The task is to find the share of Ta replaced by W that brings the density of TaC (rock salt) to 15.84 g/cm³, within 0.06 g/cm³. Each run uses PBEsol in VASP 6.6.1. Only the settings 0, 25, 50, 75 and 100 % are available for this search.

The first run, at 0 %, gives 14.61 g/cm³. The opening run takes the outermost setting and falls short of the target. No setting lies further out, so the next candidate is 25 %. It gives 14.91 g/cm³. The direction is right, the step too small. The next run, at 75 %, gives 15.52 g/cm³. Continuing the same way, the search tries 100 %, which yields 15.81 g/cm³. This result is close enough to 15.84 g/cm³, and the search ends after four runs.